Which of 9 crystals that contain silver has a density of states near the Fermi level of 0.72 states/eV per atom, within 0.03 states/eV per atom, is examined here with RPBE in SIESTA, the density of states near the Fermi level being calculated for one candidate at a time. The geometries used here had been obtained beforehand by relaxation with PBE.

The table below lists the known mean atomic mass of each candidate.

```
candidate,mean atomic mass (u)
Al2CuAg (P-6m2),56.3
Al3Ag (Cu3Au type),47.2
CoAg (WC type),83.4
SrAg2Hg (Cmcm),126.0
Al3Ag2 (C2/m),59.3
Sc2AlAg5 (R-3m),82.0
Ga2Fe3Co3Ag2 (P4mm),70.0
NiAgW2 (Pmmm),133.6
In2Ag (I4/mmm),112.5
```

The choice of candidates was guided by earlier results for crystals that contain silver, according to which those with a higher mean atomic mass mostly show a higher density of states near the Fermi level. The first crystal examined is CoAg, and its density of states near the Fermi level is 0.99 states/eV per atom. This result is too high, so a crystal with a lower mean atomic mass is taken next: Al2CuAg, with a mean atomic mass of 56.3 u. It gives 0.26 states/eV per atom. A straight-line estimate through the latest two results gives a mean atomic mass of about 73.4 u. Of the candidates not yet calculated, Ga2Fe3Co3Ag2 lies nearest, at 70.0 u, and yields 0.59 states/eV per atom. Linear estimation based on the previous two results points to a mean atomic mass of about 75.4 u. Accordingly, Sc2AlAg5, with 82.0 u, is calculated next, giving 0.61 states/eV per atom. No further crystal was identified. From the results obtained so far and the rule used to guide the search, the desired crystal is expected to have a mean atomic mass between 82.0 u and 83.4 u, yet none of the remaining candidates falls in this interval. The closest value was found for Sc2AlAg5, at 0.61 states/eV per atom.